We look for the pressure that brings the lattice parameter b of CuAg2Sn (Pmn2_1) to 4.983 Å, to within 0.010 Å, calculating with PBEsol in GPAW 26.7.0. Only the settings 0, 5, 10, 15 and 20 GPa were available for the calculations.

Our first run is at 10 GPa, and it comes out at 4.866 Å.

The value so far is too low. Since pressure usually shortens the lattice parameters, the next setting should lie on the side that corrects this, so we try 0 GPa, which gives 4.988 Å.

That is close enough to the target of 4.983 Å, and the search stops after two runs.